**FeNiPd2 (P2/m): the pressure that gives the wanted lattice parameter b**

At which pressure does the lattice parameter b of FeNiPd2 (P2/m) come to 2.66 Å, within 0.01 Å? This is determined with PBEsol in GPAW. Calculations are available for 0, 4, 8 and 12 GPa only.

The first calculation, at 0 GPa, results in 2.68 Å. So far the value is too high. 8 GPa is tried next, since pressure usually shortens the lattice parameters. It gives 2.64 Å. Linear estimation from the last two results gives about 4.0 GPa. At 4 GPa, the nearest setting available, 2.66 Å is obtained. With this, the tolerance is satisfied. In total, three runs were made.